Among 12 crystals of space group P1, we look for one whose Debye temperature comes to 497.10 K, with a tolerance of 20.00 K. We compute the Debye temperature candidate by candidate, using PET-MAD-S 1.6 in UPET.

The following table gives the mean atomic mass for each candidate, which is known before the search.

\begin{tabular}{lr}
\hline
candidate & mean atomic mass (u) \\
\hline
ZnAu2GeTe2Se2 & 118 \\
Li2AsPSe4 & 54 \\
Sc3Ga4InN8 & 40 \\
ZrW3O8 & 64 \\
Ba2SeS3 & 75 \\
Zn4Si3GeN8 & 33 \\
Mg4SiGe3N8 & 28 \\
Cd2Cu4Si2Te7Se & 94 \\
Al2In4SbAs3P2 & 77 \\
AlIn5SbAs3PN & 83 \\
Ga2BSbP2 & 56 \\
CuAsN2 & 42 \\
\hline
\end{tabular}

Among crystals of space group P1, a higher mean atomic mass mostly goes with a lower Debye temperature, according to earlier results. This guides which candidate I pick next. We begin the search with Zn4Si3GeN8. Its Debye temperature comes out as 634.37 K. This is above the target, so we pick a crystal with a higher mean atomic mass next: Li2AsPSe4, with a mean atomic mass of 54 u. It gives 223.13 K. We fit a straight line to the last two results and obtain a mean atomic mass of about 40 u for the target. The closest remaining candidate, Sc3Ga4InN8 with 40 u, gives 503.57 K. This matches 497.10 K within the tolerance, so the search ends here after three runs.